Searching among crystals that contain germanium for a chosen band gap

We go through 9 crystals that contain germanium one at a time, computing the band gap with PBEsol in SIESTA 5.4.2, until one lands within 0.1 eV of 2.9 eV. The structures come from an earlier relaxation with r2SCAN, a different method from the one used here. Known beforehand for all candidates, the mean atomic mass is:

```
candidate       structure  mean atomic mass (u)
Mg2Ge2Sb3P             C2                    74
SiGe3SnPb2C          Amm2                    99
Ti2SiGe              Cmmm                    49
Al2SiGeO7              Cm                    24
BaMgGe             P4/nmm                    78
SiGePbO6               P2                    45
HfSi3Ge2N8             Cc                    37
Mg2Ge        antifluorite                    40
GeSn             wurtzite                    96
```

Earlier results for crystals that contain germanium show that those with a higher mean atomic mass mostly have a smaller band gap. This guides the choice of candidates. Starting candidate Ti2SiGe. Result: 0.0 eV. Below target, so a lower mean atomic mass is next: Al2SiGeO7 (24 u) gives 3.6 eV. From the last two results, a straight line places the target at a mean atomic mass of about 29 u. HfSi3Ge2N8, with 37 u, lies closest and yields 3.0 eV. The result meets the target of 2.9 eV, so this crystal is the answer.